The question here was which of the 11 point defects in crystals that contain gallium reaches a change in volume per atom of 1.85 % to within 0.10 %. I used PBE+D3(BJ) in GPAW and calculated the candidates one after the other.

From earlier calculations, I already knew the distance to the site's neighbours of each candidate. These values are listed here:

<table>
<tr><th>candidate</th><th>crystal structure</th><th>defect</th><th>mean distance to neighbours (Å)</th></tr>
<tr><td>Ga3Te2Se</td><td>C2/m</td><td>Fe-doped, cell of 36 atoms</td><td>2.4822</td></tr>
<tr><td>Al3Ga5Se8</td><td>P3m1</td><td>Sn-doped, cell of 48 atoms</td><td>2.7002</td></tr>
<tr><td>Ga2In2TeSe3</td><td>P3m1</td><td>I-doped, cell of 32 atoms</td><td>2.9611</td></tr>
<tr><td>Ga4Te2SeS</td><td>P3m1</td><td>12.5% Si</td><td>2.5940</td></tr>
<tr><td>Ga4TeSe3</td><td>P3m1</td><td>S-doped, cell of 48 atoms</td><td>2.3987</td></tr>
<tr><td>GaInTe2</td><td>P-6m2</td><td>12.5% Pb</td><td>2.9288</td></tr>
<tr><td>GaTe</td><td>P-6m2</td><td>Pb-doped, cell of 32 atoms</td><td>2.8996</td></tr>
<tr><td>GaInS2</td><td>P-3m1</td><td>25% As</td><td>2.4290</td></tr>
<tr><td>Ga3InSe2S2</td><td>P3m1</td><td>25% Sb</td><td>2.7518</td></tr>
<tr><td>Ga4In4Se7S</td><td>P3m1</td><td>25% Zn</td><td>2.4097</td></tr>
<tr><td>GaCuI4</td><td>C2/m</td><td>25% Si</td><td>2.8800</td></tr>
</table>

Among point defects in crystals that contain gallium, a larger distance to the site's neighbours mostly goes with a larger change in volume per atom, according to earlier results. This helped me decide which candidate to try.

My first calculation was for Fe-doped Ga3Te2Se, with a result of −0.77 %. To bring the result up, I went to GaCuI4 with 25% Si, which has a larger distance to the site's neighbours (2.8800 Å). Its result was 0.73 %. Since the result was below the target, I moved to a larger distance to the site's neighbours and tried I-doped Ga2In2TeSe3 (2.9611 Å), which gave 1.84 %. I took this crystal as the answer, having made three runs.